This brief looks for the pressure at which Al6Sb2P3N (P3m1) has a volume per atom of 20.33 Å³, to within 0.07 Å³. The calculations use PET-OMAD-S and are run with UPET 0.3.1. For reference, the available settings are 0, 1.5, 3, 4.5 and 6 GPa, and no others.

The search starts at 0 GPa, with a result of 21.11 Å³. The value so far is too high. Since pressure lowers the volume per atom, the next run moves to 3 GPa, which gives 20.34 Å³. This meets the target: at 3 GPa, the value is 20.34 Å³, after two runs in all.